### Searching films with (10-10) faces that contain oxygen for a target ionisation energy

We search among 12 films with (10-10) faces that contain oxygen for one with an ionisation energy of 5.797 eV within 0.080 eV, computing one candidate at a time with r2SCAN in VASP. The following table gives the mean nearest-neighbour distance of the candidates, as obtained in earlier calculations.

```
candidate         crystal structure    film  mean nearest-neighbour distance (Å)
GaSiO3(10-10)                 P-31m   8.1 Å                               1.7321
YAuO2(10-10)               P6_3/mmc   6.1 Å                               2.0525
ScAl2GaO6(10-10)              P-3m1  10.9 Å                               1.8732
SiO2(10-10)                     R32   4.6 Å                               1.6017
MgO(10-10)                 wurtzite   8.6 Å                               1.9145
HfGeO4(10-10)                P6_3mc   5.2 Å                               1.7667
ZnO(10-10)                 wurtzite  11.4 Å                               1.9218
KAlMo2O8(10-10)               P-3m1   9.7 Å                               1.8086
HfSiO4(10-10)                P6_3mc   5.1 Å                               1.6852
MgZnO2(10-10)                  R-3m   4.3 Å                               1.8918
AlInO3(10-10)              P6_3/mmc   8.5 Å                               1.9016
LiGaPb2O6(10-10)              P-31m  18.7 Å                               1.9951
```

Among films with (10-10) faces that contain oxygen, a larger mean nearest-neighbour distance has mostly gone together with a lower ionisation energy in earlier results, and the search makes use of this.

We start with HfSiO4(10-10). The calculation gives 7.967 eV. To lower the result, we pick ZnO(10-10), whose mean nearest-neighbour distance is larger at 1.9218 Å. The calculation gives 5.881 eV. Since the result is too high, we go to a larger mean nearest-neighbour distance: LiGaPb2O6(10-10), at 1.9951 Å, gives 6.591 eV. Against the rule of thumb, LiGaPb2O6(10-10) takes us further from the target, so the mean nearest-neighbour distance alone does not decide. The search goes on. Since the result is too high, we go to a larger mean nearest-neighbour distance: YAuO2(10-10), at 2.0525 Å, gives 5.755 eV. That is within the tolerance, so the search has found its crystal.